**A search among crystals that contain platinum for a given density**

We calculate the density of 9 crystals that contain platinum one after the other with PBE in VASP, until a value lies within 0.300 g/cm³ of 6.404 g/cm³. Already available is the mean atomic mass of every candidate, as shown below.

```
candidate          mean atomic mass (u)
Au6Pt6W3Mo (I4mm)                187.49
Cu6AgPt (P-6m2)                   85.53
PtSi2SnC2 (Imm2)                  65.66
ZrPt2SnS8 (C2/m)                  71.38
AgPtRu3 (R3m)                    121.23
NiPt2RuSi4 (Pm)                   82.78
NiPtRuSi6 (P3m1)                  58.15
FeAgPt2 (P4/mmm)                 138.47
PtGe (R-3m)                      133.86
```

The search draws on a trend seen earlier for crystals that contain platinum: a higher mean atomic mass mostly comes with a higher density.

The search begins with Au6Pt6W3Mo, which gives 18.828 g/cm³.

Above target, so the search moves to PtSi2SnC2, with a lower mean atomic mass (65.66 u), and obtains 7.595 g/cm³.

Since the value is above the target, the next candidate has a lower mean atomic mass: NiPtRuSi6 at 58.15 u, giving 6.443 g/cm³.

This is the crystal the search was looking for.